Our question is this: which biaxial strain in the (0001) plane brings the volume per atom of Mo4SeS7 (P3m1) to 17.14 Å³, to within 0.06 Å³? To find out, we run calculations with PBE+D3(BJ) in VASP 6.6.1. Only the settings -4.5, -3, -1.5 and 0 % can be used for the runs, so we have to pick from this list.

Our first run is at 0 %. It gives 17.55 Å³. The current result is too high. We can use what we know, namely that stretching a crystal usually gives it more volume, to pick −1.5 % as the next setting. It gives 17.12 Å³. That is close enough to the target of 17.14 Å³, so the search stops here after two runs.